Among 9 crystals that contain vanadium, one with a mean nearest-neighbour distance of 2.403 Å, within 0.007 Å, is sought. The mean nearest-neighbour distance is obtained with PBE+D3(BJ) in GPAW, one candidate per run. Each candidate's mean atomic mass is known beforehand and is given in the table below.

```
candidate        mean atomic mass (u)
NbVW2SeS7 (Pm)                   67.9
TaVH2S6 (R3)                     42.6
HfVSe4 (P2/m)                    90.9
VWTe2Se2 (P3m1)                 108.0
VPtTe2Se2 (Cm)                  109.9
VSnS4 (C2/m)                     49.6
VSbS4 (P-6m2)                    50.2
VPBr (P-6m2)                     53.9
VPtTe4 (C2/m)                   126.1
```

Earlier results for crystals that contain vanadium show that those with a higher mean atomic mass mostly have a larger mean nearest-neighbour distance. This guides the choice of the next candidate.

Starting with VPtTe2Se2, the result is 2.516 Å. The result is too high, so the next candidate has a lower mean atomic mass: HfVSe4, at 90.9 u. It gives 2.552 Å. For HfVSe4, the result departs from the rule of thumb and moves away from the target. Factors besides mean atomic mass play a role here. The search proceeds. To bring the value down, NbVW2SeS7 is calculated next, with a lower mean atomic mass of 67.9 u. It yields 2.402 Å. This crystal is the one that was looked for, and the search ends here.